# Finding the strain along [0001] under uniaxial stress at which Li4TaNb2BiO12 (R3) reaches a target transverse strain

Using SevenNet-l3i5 in SevenNet 0.13.0, we searched for the strain along [0001] under uniaxial stress at which the transverse strain of Li4TaNb2BiO12 (R3) equalled -0.651 % within 0.080 %. Calculations were limited to the settings -3, -1.5, +1.5 and +3 %.

The first run, at +1.5 %, gave -0.419 %. The result so far was too high. Since a crystal that is stretched in one direction usually shrinks across it, the next run used +3 %, which gave -0.817 %. The settings +1.5 % and +3 % were neighbours, and the target of -0.651 % lay between their results. Neither result fell within the tolerance, so the search ended without a match. The closer of the two was +3 %, with -0.817 %. A straight line between the two results reached the target at about +2.4 %.